## Adjusting the share of N replaced by C to set the Poisson's ratio of ScN (rock salt)

The task here is to find the share of N replaced by C at which the Poisson's ratio of ScN (rock salt) comes to 0.207, within 0.004. We answer it by calculation with r2SCAN+D3(BJ) in the unnamed code. For this question the available settings are 0, 25, 50 and 75 %, and the answer must be drawn from among them.

We begin at 0 % and obtain 0.186. A value that is too low at the very edge of the range leaves only one side to search. Of the settings on that side, 50 % comes next. It gives 0.237. Drawing a straight line through the last two results, we expect the target at about 21 %. The closest setting we can use is 25 %. It gives 0.209. At 25 % we obtain 0.209, which meets the target of 0.207. The search took three runs.